Screening of crystals that contain antimony for volume per atom

Which of 9 crystals that contain antimony has a volume per atom of 30.23 Å³, within 0.40 Å³? The volume per atom is calculated for one candidate at a time with r2SCAN+rVV10+SOC in the unnamed plane-wave code.

The mean atomic mass of each candidate is already known:

| candidate | structure | mean atomic mass (u) |
|---|---|---|
| PbSb2Te2S2 | R-3m | 110.0 |
| GeBi2Sb2Te7 | P3m1 | 135.6 |
| InSbTe2S | R3m | 104.8 |
| InGe2SbS5 | P3m1 | 60.2 |
| PbSb2O6 | P-31m | 60.7 |
| InSbTe2Se | R3m | 114.2 |
| In2GeSb2Te7 | P3m1 | 119.9 |
| GaInSb2 | P-4m2 | 107.0 |
| BiSbTe2S | R3m | 123.6 |

In earlier results for crystals that contain antimony, those with a higher mean atomic mass mostly showed a larger volume per atom. Candidates are chosen with this in mind.

The first candidate, PbSb2Te2S2, gives a volume per atom of 28.82 Å³. Since the value is too low, InSbTe2Se follows, with its higher mean atomic mass of 114.2 u. The result is 30.15 Å³. The search ends here, as this crystal fulfils the requirement.